Question: which of the 11 crystals of space group P6_3/m has a formation energy of −0.408 eV/atom, within 0.080 eV/atom? I calculate the formation energy with PBE+U in VASP 6.6.1, one candidate at a time.

For all candidates the mean atomic mass is known beforehand, as listed here:

| candidate | mean atomic mass (u) |
|---|---|
| Cr2S3O9 | 25 |
| Gd3MnFeC6 | 60 |
| GdIr3SiB3 | 99 |
| Na2VGe3O9 | 31 |
| Fe2Te3O9 | 46 |
| Gd3Mn2C6 | 59 |
| GdIr3B4 | 97 |
| Gd3WBr3O6 | 76 |
| Mn2S3O9 | 25 |
| Gd3RhRu | 135 |
| Cr2Se3O9 | 35 |

Earlier results for crystals of space group P6_3/m show that those with a higher mean atomic mass mostly have a higher formation energy. I use this to choose the next candidate. The first crystal I calculate is Cr2Se3O9, with a formation energy of −1.637 eV/atom. That is below the target. I move to a higher mean atomic mass and take Gd3WBr3O6 (76 u), which gives −2.909 eV/atom. The result for Gd3WBr3O6 moved away from the target, against the rule of thumb, so mean atomic mass is not all that counts. I carry on. Since the value is too low, I pick Gd3RhRu, whose mean atomic mass is higher at 135 u. Result: −0.382 eV/atom. This crystal meets the target of −0.408 eV/atom, and the search is over.